Calculations with PET-OMAD-S in UPET were used to find the strain along [100] under uniaxial stress at which the transverse strain of Nb2Cr2CN (P4mm) came to -0.57 %, to within 0.10 %. Runs were available for -3, -1.5, +1.5 and +3 %, and only for these.

The run at -1.5 % came first and yielded 0.49 %. It is known that a crystal that is stretched in one direction usually shrinks across it. With the value too high, +3 % was chosen next and gave -0.97 %.

Taking a straight line through the previous two runs, the target lay at about +1.8 %. +1.5 % was the nearest setting available and gave -0.50 %. This lay close enough to -0.57 %, and the search was ended after three runs.

Every run mentioned above appears in the table that follows, ordered as it was carried out.

| strain (%) | transverse strain (%) |
|---|---|
| -1.5 | 0.49 |
| 3 | -0.97 |
| 1.5 | -0.50 |